Choice of biaxial strain in its plane for a target mean nearest-neighbour distance in CrAsSe4 (single layer)

I ask at which biaxial strain in its plane the mean nearest-neighbour distance of CrAsSe4 (single layer) reaches 2.470 Å, within 0.002 Å, and answer it with PBEsol calculations in GPAW. Calculations can be done at -3, -1.5, 0, +1.5 and +3 % and at no other settings.

A first calculation at +1.5 % yields 2.484 Å. The value so far is too high. Since stretching a crystal usually moves its atoms apart, I move to 0 %, which gives 2.471 Å. This is within the tolerance, so I stop here.